You wanted to know which of the 12 point defects in crystals that contain aluminium has a substitution energy of 2.75 eV, within 0.20 eV. Since the substitution energy has to be calculated for one candidate at a time, I ran them one after another with PET-OMat-S+D3(BJ) in UPET.

The following table gives the change in volume per atom of all the candidates, as found in earlier calculations.

| candidate | crystal structure | defect | change in volume (%) |
|---|---|---|---|
| AlInS3 | R3c | Sb-doped, cell of 30 atoms | 2.8 |
| ScAlGa2N4 | P-42m | Ge-doped, cell of 32 atoms | -1.8 |
| GaAl3N4 | Pm-3m | Zn-doped, cell of 32 atoms | 1.1 |
| Sc2AlGaO6 | R3 | Pb-doped, cell of 40 atoms | 5.4 |
| AlGaAg2Te4 | I-4 | Si-doped, cell of 32 atoms | -0.2 |
| Al2CS | P3m1 | Si-doped, cell of 36 atoms | -0.5 |
| InAlN2 | Pmc2_1 | Cd-doped, +0.8% biaxial strain in the (001) plane, cell of 32 atoms | 0.2 |
| Al3GaB2N6 | Cm | Sn-doped, cell of 36 atoms | 2.3 |
| Al2In3As5 | Cm | P-doped, cell of 30 atoms | -0.8 |
| ScZnAlO4 | R3m | Cu-doped, cell of 28 atoms | -0.3 |
| Al2CdS4 | spinel | In-doped, cell of 28 atoms | 2.2 |
| Al2CdTe4 | I-4 | Zn-doped, cell of 35 atoms | -0.1 |

Among point defects in crystals that contain aluminium, a larger change in volume per atom has mostly gone with a higher substitution energy in earlier results, which helped decide which candidate to try. My first choice was Zn-doped Al2CdTe4, and its substitution energy turned out to be 0.59 eV. Being too low, the result pointed to a crystal with a larger change in volume per atom. That was In-doped Al2CdS4, at 2.2 %, with a result of 1.39 eV. To bring the value up, the next candidate needed a larger change in volume per atom, so I took Sb-doped AlInS3 (2.8 %), which gave 2.88 eV. This is therefore the crystal the search was meant to find, reached after three runs.